Matching a target density within a set of crystals that contain oxygen

Which of 15 crystals that contain oxygen has a density of 7.4 g/cm³, within 0.1 g/cm³? The density is calculated with SevenNet-l3i5 in SevenNet 0.13.0 for one candidate at a time. Known mean atomic mass for all candidates:

| candidate | mean atomic mass (u) |
|---|---|
| SiPb6O8 (P6_3mc) | 93.3 |
| LaLuZr2O7 (Imma) | 55.3 |
| AlIn3O6 (Cm) | 46.7 |
| Al2Ga2GeO8 (Cm) | 30.3 |
| Ba2SnPbO6 (P4/mmm) | 69.7 |
| SrTiO3 (P4mm) | 36.7 |
| NbAlPb2O6 (Pmm2) | 63.0 |
| SrCu2O2 (I4_1/amd) | 49.3 |
| TaPO (C2/m) | 76.0 |
| Sc2ZnO4 (R3m) | 31.3 |
| ZnCdO2 (Pmn2_1) | 52.4 |
| TaGaSn2O6 (P4/mmm) | 58.4 |
| ZrSnO4 (I4_1/a) | 45.7 |
| GaNO4 (P3_221) | 24.6 |
| SrPdO2 (P4/mmm) | 56.5 |

For crystals that contain oxygen, earlier results indicate that mean atomic masses and densities mostly rise together. Candidates are chosen accordingly. The first candidate is SrCu2O2, with a density of 5.4 g/cm³. The value is too low. Ba2SnPbO6, with a higher mean atomic mass of 69.7 u, comes next and gives 7.4 g/cm³. Ba2SnPbO6 meets the target of 7.4 g/cm³ with 7.4 g/cm³, after two runs.